We look for the pressure that brings the lattice parameter a of ScAlN2 (P4/mmm) to 3.021 Å, to within 0.002 Å, with PBE calculations run in CP2K. Calculations are limited to the settings 0, 3, 6 and 9 GPa.

The first run, at 0 GPa, gives 3.060 Å. The current result is too high. Because pressure usually shortens the lattice parameters, the step goes to 6 GPa. It gives 3.033 Å. A straight line through the last two runs reaches the target near 8.7 GPa. The nearest available setting is 9 GPa, which gives 3.021 Å. The result is close enough to 3.021 Å, and the search ends here.